The task is to find, among 10 crystals that contain aluminium, a crystal whose effective electron mass is 0.050 mₑ, to within 0.010 mₑ. Each candidate is calculated in turn with PBEsol in Quantum ESPRESSO. We begin with what is already known. Earlier calculations provide the band gap for every candidate, and these values are collected here.

| candidate | structure | band gap (eV) |
|---|---|---|
| AlGa2AsN2 | C222_1 | 0.9 |
| Li3AlN2 | I4_1/amd | 0.5 |
| Al2GaBN4 | Pmm2 | 2.6 |
| AlIn2SbP2 | I-4m2 | 0.4 |
| AlGa2As2P | I-4m2 | 1.3 |
| Al3GaInB3N8 | Pm | 2.3 |
| YScAl2N4 | Cmmm | 0.7 |
| AlGaIn2O6 | R-3 | 1.9 |
| LaYAl2O6 | Imm2 | 4.1 |
| AlGa2BN4 | P-42m | 2.9 |

The choice is guided by earlier results for crystals that contain aluminium. In these, a larger band gap mostly comes with a larger effective electron mass. Our first choice is Al3GaInB3N8, and its effective electron mass turns out to be 0.416 mₑ. This is too high, so a crystal with a smaller band gap comes next: AlIn2SbP2, with 0.4 eV. It gives 0.057 mₑ. This matches the target within the tolerance, so this crystal is the one we were looking for.